Here is a search problem. Which of these 10 films that contain antimony has an electron affinity of 3.78 eV to within 0.03 eV? We answer it with Quantum ESPRESSO 7.5 at the PBE level, one candidate after another. We start from the band gap of the candidates, which earlier calculations provide:

\begin{tabular}{lrrr}
\hline
candidate & crystal structure & film & band gap (eV) \\
\hline
Al3Ga3Bi2SbAs3(010) & Cm & 19.2 Å & 0.290 \\
GaIn2Sb3(100) & I-4m2 & 4.6 Å & 0.750 \\
B2SbAs(11-20) & R3m & 3.6 Å & 1.080 \\
Ga2In2SbAsN2(11-20) & – & 8 Å, Sb at the surface & 0.420 \\
BiSbTe2S(010) & C2/m & 8.4 Å & 0.913 \\
InAlSb2(11-20) & R3m & 4.5 Å & 1.205 \\
Al3GaSb3As(11-20) & R3m & 8.6 Å & 0.835 \\
Sb2Te2S(010) & C2/m & 4.1 Å & 1.491 \\
LiSbSe2(010) & P2\_1/m & 14.4 Å & 0.365 \\
Ga4SbAs2P(010) & Cm & 10.3 Å & 0.774 \\
\hline
\end{tabular}

Among films that contain antimony, a larger band gap has mostly gone with a smaller electron affinity in earlier results, which tells us where to look.

1. Our first calculation is for BiSbTe2S(010), and it gives an electron affinity of 4.06 eV.
2. Since the result exceeds the target, the next candidate has a larger band gap. This is InAlSb2(11-20) (1.205 eV), which gives 3.78 eV.

The result is close enough, so the search can stop here with this crystal.